Target: a volume per atom of 17.12 Å³ ± 0.04 Å³ for TiPtGe (half-Heusler). Runs with MACE-MPA-0 in MACE vary the share of Ge replaced by Si until the target is met. Runs are possible only at 0, 25, 50, 75 and 100 %.

A run at 25 % opens the search with 17.75 Å³.
That is too high. One run does not show which way to go, so a second run follows at 0 %. It gives 17.96 Å³.
The linear estimate from the last two runs is about 100 %. We run at 100 %, the closest available setting, and get 17.14 Å³.
The value falls within the tolerance. No further run is needed.